CaAu2SiS4 (I222): adjusting share of Au replaced by Ag to obtain a required volume per atom

This brief records a search for the share of Au replaced by Ag that brings the volume per atom of CaAu2SiS4 (I222) to 21.302 Å³, to within 0.090 Å³, using PBEsol as implemented in VASP. The admissible settings are limited to 0, 25, 50, 75 and 100 %.

A first calculation is made at 75 %, with the result 20.667 Å³.

This is too low. As a single run does not show which direction to take, a second run is made at 50 %. It gives 21.282 Å³. The target is thereby reached within the tolerance, which ends the search after a total of two runs.